The biaxial strain in the (0001) plane is sought at which TaSiC2 (P3m1) has a volume per atom of 12.590 Å³ (tolerance 0.020 Å³). Runs are done with MACE-MPA-0 in MACE. The search is confined to 0, +0.75, +1.5 and +2.25 %, since runs are possible at these settings only.

A first run at +1.5 % gives a value of 12.519 Å³. The result so far is too low, and stretching a crystal usually gives it more volume. On that basis the search continues with +2.25 %, which returns 12.641 Å³. No available setting meets the target. Settings +1.5 % and +2.25 % are adjacent and bracket 12.590 Å³, yet both miss it by more than the tolerance. Closest result: +2.25 %, with 12.641 Å³. A straight line between the two results crosses the target near +1.94 %.